## Locating a wanted ionisation energy among films with (11-20) faces

To find an ionisation energy of 4.40 eV, within 0.03 eV, among 11 films with (11-20) faces, we evaluate the candidates one at a time with PBE in GPAW 26.7.0. We take the geometries from an earlier relaxation with LDA. For each candidate, earlier calculations already provide the band gap. The following table summarises these values.

| candidate | crystal structure | film | band gap (eV) |
|---|---|---|---|
| Al2Ga2In2As5N(11-20) | – | 8 Å, N at the surface | 1.020 |
| Li2NbBiO6(11-20) | R-3 | 10.3 Å | 1.153 |
| SnPbTe2(11-20) | R-3m | 4.5 Å | 0.790 |
| CdHgSeS(11-20) | R3m | 8.4 Å | 1.131 |
| GaBP2(11-20) | R3m | 3.5 Å | 1.594 |
| LiBSe2(11-20) | P3m1 | 5.3 Å | 1.056 |
| GaBSbAs(11-20) | R3m | 3.8 Å | 1.183 |
| In3AsP2(11-20) | P3m1 | 6.3 Å | 0.509 |
| InCuPI(11-20) | R3m | 18.6 Å | 0.894 |
| Ga2SbP(11-20) | – | 8 Å, Sb at the surface | 0.878 |
| AlGaInAs3(11-20) | – | 8 Å, As at the surface | 1.115 |

For films with (11-20) faces, earlier results link a larger band gap to a higher ionisation energy in most cases, and the search relies on this link.

The first candidate is CdHgSeS(11-20), and its ionisation energy is 5.55 eV. The value lies above the target, and SnPbTe2(11-20), with a smaller band gap of 0.790 eV, comes next. The calculation yields 4.42 eV. The search therefore ends with this crystal, after two runs.